Calculations with MEAM in LAMMPS determine which pressure brings the lattice parameter a of Mn2CoNi (Pmmm) to 2.5235 Å, within 0.0030 Å. The settings at which a run can be performed are 0, 4, 8 and 12 GPa, and no intermediate values are available.

A first calculation at 0 GPa gives 2.5521 Å. So far the result is too high. It is known that pressure usually shortens the lattice parameters. The next setting is therefore 4 GPa, and it yields 2.5340 Å.

By a linear estimate through the last two points, the target lies at about 6.3 GPa. The next run uses 8 GPa and yields 2.5173 Å. The search stops here without success. 2.5235 Å falls between the results for 4 GPa and 8 GPa, which are adjacent settings, and neither comes within the tolerance. The nearest value, 2.5173 Å, belongs to 8 GPa. Interpolating linearly gives about 6.5 GPa for the target.